### Adjusting biaxial strain in the (10-10) plane to reach a target mean nearest-neighbour distance in Al3Ga4InSb8 (R3m)

Target for this search: a mean nearest-neighbour distance of 2.6907 Å for Al3Ga4InSb8 (R3m), within 0.0020 Å, set by choosing the biaxial strain in the (10-10) plane. The runs are done with PET-MAD-S 1.6 in UPET. The available settings are -1.2, 0, +1.2 and +2.4 %, and runs at settings in between are not possible.

The first run, at 0 %, gives 2.6726 Å. At present the value is too low. Physics tells us that stretching a crystal usually moves its atoms apart, so +1.2 % comes next. Its result is 2.6859 Å. Since the value moved the right way but fell short, +2.4 % is tried next, with a result of 2.6919 Å. With 2.6919 Å at +2.4 %, the target of 2.6907 Å is met after three runs.